Among 14 crystals of two elements, one is sought whose energy of the first bright exciton is 6.1 eV, within 0.2 eV. Each candidate is calculated in turn, using HSE06+BSE in VASP 6.6.1. These calculations start from structures relaxed with r2SCAN.

The table below lists the refractive index at 589 nm with excitons of each candidate. These values come from earlier calculations.

| candidate | structure | refractive index at 589 nm, with excitons |
|---|---|---|
| CaO | rock salt | 2.0 |
| BaF2 | P-62m | 1.7 |
| CaCl2 | Pbcn | 1.8 |
| CaCl2 | Pnnm | 1.9 |
| Rb2O | antifluorite | 2.2 |
| Ta2O5 | C2/c | 2.4 |
| Li2O | antifluorite | 1.8 |
| SeO2 | P2_12_12_1 | 2.2 |
| Ta2O5 | C2/m | 2.1 |
| HfO2 | I4_1/amd | 2.1 |
| TiO2 | I4_1/amd | 2.6 |
| BeO | zinc blende | 1.8 |
| ZrO2 | I4_1/amd | 2.2 |
| BeO | wurtzite | 1.8 |

For crystals of two elements, a higher refractive index at 589 nm with excitons mostly goes with a lower energy of the first bright exciton. The search uses this as a guide.

The first calculation is for CaO. Its energy of the first bright exciton is 5.1 eV. This lies below the target. A crystal with a lower refractive index at 589 nm with excitons is tried next: CaCl2 (Pnnm), at 1.9. The result is 5.8 eV. This is too low. So the next candidate should have a lower refractive index at 589 nm with excitons. It is CaCl2 (Pbcn), with a refractive index at 589 nm with excitons of 1.8. It gives 6.0 eV. That matches the target. No further crystal needs to be checked.